From 11 crystals that contain silicon, a crystal with a band gap of 1.006 eV, within 0.200 eV, is to be found. Candidates are calculated singly with HSE06 in VASP.

From previous calculations, the mean nearest-neighbour distance is available for each candidate. These values are given below.

```
candidate,mean nearest-neighbour distance (Å)
SiGe5N8 (Pm),1.800
SiPbO4 (I-4),1.695
BeAg2SiS4 (I-4),2.232
ZnSiO3 (R-3),1.812
Si5SnN8 (Pm),1.745
Be2SiGeAs3P (P1),2.232
Si3GeC2 (Cmc2_1),1.985
MgAg2SiTe4 (I-4),2.631
TiSiO4 (P6_3mc),1.646
SiGe (P-6m2),2.389
HfSiSe4 (I4_1/amd),2.343
```

Among crystals that contain silicon, a larger mean nearest-neighbour distance has mostly been found together with a smaller band gap in earlier calculations, and the search is guided accordingly.

The search starts with Si5SnN8, for which 4.646 eV is obtained. The result is too high. SiGe, whose mean nearest-neighbour distance is larger at 2.389 Å, follows and gives 1.129 eV. The crystal sought is thus identified after two runs.